# Which of the crystals that contain nickel has the effective hole mass we want

Among 12 crystals that contain nickel, is there one whose effective hole mass comes to 0.24 mₑ, within 0.05 mₑ? The effective hole mass of each candidate is worked out in turn, using r2SCAN in the unnamed code. Earlier calculations already give the band gap of each candidate, as the table below shows.

| candidate | band gap (eV) |
|---|---|
| YNiSb (half-Heusler) | 0.4 |
| Zr4NiPd3Sn4 (P-43m) | 0.4 |
| Zn2NiO3 (P-3m1) | 1.6 |
| HfTiNi2Sn2 (Pmn2_1) | 0.5 |
| LuYNi2Sb2 (P-4m2) | 0.3 |
| ThNiSn (half-Heusler) | 0.5 |
| Hf2NiPtGe2 (P-4m2) | 0.5 |
| Ti4NiPt3Ge4 (P-43m) | 0.8 |
| SrNiO3 (P6_3mc) | 1.7 |
| Zr2Hf4Ni3Pt3Ge6 (Pmm2) | 0.5 |
| Sr3NiO4 (Pm-3m) | 0.7 |
| ZrHf5Ni3Pt3Ge6 (Pmm2) | 0.5 |

For crystals that contain nickel, past results indicate that the band gap and the effective hole mass tend to rise together. A larger band gap therefore points to a larger effective hole mass, which informs the next choice.

The search opens with Zr2Hf4Ni3Pt3Ge6, and the result is 0.46 mₑ.

That is too high, so the next candidate should have a smaller band gap: YNiSb, with 0.4 eV. It gives 0.23 mₑ.

With that result, the search has found its crystal, after two runs.